Candidates for a given band gap among crystals that contain silicon

It is to be found which of 11 crystals that contain silicon reaches a band gap of 6.471 eV to within 0.200 eV. For this, LDA calculations in GPAW are run on one candidate at a time. Prior to these calculations, all structures were relaxed with r2SCAN. The table below lists the known mean atomic mass of each candidate.

| candidate | structure | mean atomic mass (u) |
|---|---|---|
| CrSi2 | P6_222 | 36 |
| Si5Ge5Sn2 | P3m1 | 62 |
| TiTaSiGe | Pmmm | 82 |
| SiGe5 | Imm2 | 65 |
| ZrSiC2 | P6_3mc | 36 |
| Si5Ge3PbC3 | Cm | 50 |
| TiTaSi2Ge2 | F222 | 72 |
| SiO2 | P6_3/mmc | 20 |
| TaW2MoSi8 | P2/m | 72 |
| Y2Si2O7 | C2/m | 31 |
| SiGeO4 | Pmmm | 27 |

For crystals that contain silicon, it is known from earlier results that a higher mean atomic mass mostly goes with a smaller band gap. Candidates are chosen with this in mind.

A first calculation was made for Y2Si2O7, giving 4.685 eV.

Since the result was too low, SiO2 was chosen next for its lower mean atomic mass of 20 u. A value of 6.580 eV was obtained.

This is the crystal that was looked for, and no further candidates are examined. In total, two runs were required.